We look for the biaxial strain in the (001) plane that brings the volume per atom of Cd4SeS3 (Pmm2) to 27.14 Å³ within 0.02 Å³, calculating with PBE in the unnamed plane-wave code. Within this protocol, a run can be made at each of -0.8, 0, +0.8 and +1.6 %, and at no setting outside this list.

We begin at 0 %, which yields 26.90 Å³. Because stretching a crystal usually gives it more volume, a result that is too low tells us which side to search next. The protocol takes +0.8 % and obtains 27.02 Å³.

A linear estimate from the last two points puts the target near +1.60 %, so the run is made at +1.6 %, the closest setting available, and gives 27.14 Å³. The deviation from the target is now within the tolerance. The search therefore ends after three runs.